The question is this. At which biaxial strain in the (0001) plane does the mean nearest-neighbour distance of CsAg3O2 (P-3m1) reach 2.3654 Å, within 0.0005 Å? We answer it with calculations using PBE in Quantum ESPRESSO 7.5. Not every setting can be computed. The runs are limited to -1.6, -0.8, 0, +0.8 and +1.6 %.

Our first run is at 0 %. It yields 2.3602 Å.

Here the result is too low. Since stretching a crystal usually moves its atoms apart, we can tell where to look rather than guess. The next run uses +0.8 %, and it yields 2.3627 Å.

A straight line through the last two runs reaches the target at about +1.66 %. The nearest available setting is +1.6 %, which gives 2.3653 Å.

The result lies within the tolerance, so no further runs are needed.